**Searching crystals of two elements for a given minimum direct gap**

Among 10 crystals of two elements, I looked for one with a minimum direct gap of 1.053 eV, give or take 0.200 eV. Each candidate was calculated separately with WC in Quantum ESPRESSO. The structures themselves come from an earlier relaxation with PBE, not with the method used here.

Here are the candidates with their known mean atomic mass:

```
candidate,structure,mean atomic mass (u)
SnO2,rutile,50.24
InP,zinc blende,72.90
SiO2,C222_1,20.03
Au2O3,Fdd2,88.39
LuN,rock salt,94.49
SiO2,P6_222,20.03
SiGe,wurtzite,50.36
HfO2,P2_1/c,70.16
ZrO2,Pca2_1,41.07
PtF4,Fdd2,54.21
```

Looking at earlier results for crystals of two elements, those with a higher mean atomic mass tend to have a smaller minimum direct gap. I used that to pick candidates. Starting with LuN, the calculated minimum direct gap is 0.748 eV. That's below the target. Next is Au2O3, whose mean atomic mass is lower at 88.39 u, and it gives 1.075 eV. It's within the tolerance, so this is the one. Total: two runs.